The question is which of 11 crystals that contain selenium reaches a density of 6.469 g/cm³, give or take 0.100 g/cm³. Each candidate gets its own PBE calculation in the unnamed plane-wave code. Here's the mean atomic mass of each candidate, which we already know:

| candidate | mean atomic mass (u) |
|---|---|
| Te3Se (Cm) | 115.44 |
| Pb3Se (R-3c) | 175.14 |
| Be3Se2O (P6_3/mmc) | 33.50 |
| BeSe2 (R-3m) | 55.65 |
| SnSe2 (P6mm) | 92.22 |
| Si3Bi2TeSe2 (P4/mmm) | 98.47 |
| GaPtSe3 (cubic perovskite) | 100.34 |
| Nb2PtSe5 (C2/c) | 96.97 |
| ZnSe3 (P6_3/mmc) | 75.57 |
| La2BeSe4 (R3m) | 86.10 |
| Be4TeSe3 (Pm-3m) | 50.07 |

In crystals that contain selenium, the trend from earlier results is that the density is mostly higher where the mean atomic mass is higher. We'll let that guide the choice.

We begin with Be4TeSe3 and get a density of 5.008 g/cm³. Too low. Next is ZnSe3, whose mean atomic mass is higher at 75.57 u, and it gives 4.790 g/cm³. So ZnSe3 took us further from the target, even though mean atomic mass said otherwise. Mean atomic mass is only a rough guide, and the search continues. Since the result is below the target, we pick Te3Se with its higher mean atomic mass of 115.44 u. That gives 6.662 g/cm³. From a straight line through the last two results, the target sits at about 111.33 u in mean atomic mass. Nearest of the remaining candidates is GaPtSe3 (100.34 u), which gives 6.548 g/cm³. So the search stops here: this crystal is the one, found after four runs.